For TiPtTe3S (single layer), the biaxial strain in its plane is varied until the film height comes to 3.39 Å within 0.01 Å. Runs use GPAW with PBEsol. Only the settings -1.5, -0.75, 0, +0.75 and +1.5 % are available for runs.

Starting at 0 %, the result is 3.44 Å. The value is too high. With only one run the direction is unknown, so the next run probes -1.5 % and gives 3.50 Å. The last two runs give a linear estimate of about +1.25 %, so the next run is at +1.5 %, the nearest available setting. It gives 3.39 Å. That is close enough to 3.39 Å, and no further runs are made.